**Finding the strain along [0001] under uniaxial stress for a target elastic constant C33 in ZnBeS2 (P3m1)**

The task is to find the strain along [0001] under uniaxial stress that gives ZnBeS2 (P3m1) an elastic constant C33 of 182.4 GPa. The result may differ from the target by 0.8 GPa. Each run uses PBEsol in Quantum ESPRESSO. The only settings that can be computed are -2, -1, 0, +1 and +2 %.

The first run is at 0 %. It gives 192.4 GPa.

This is too high. With one run, the right direction is unknown. The second run uses -1 %. Its result is 196.2 GPa.

The last two runs define a straight line. That line meets the target at about +2.6 %. The next run is at the nearest available setting, +2 %, and gives 182.6 GPa.

The result falls inside the tolerance. The search is complete.

The table below lists all runs described above, in the order in which they were made.

| strain (%) | C33 (GPa) |
|---|---|
| 0 | 192.4 |
| -1 | 196.2 |
| 2 | 182.6 |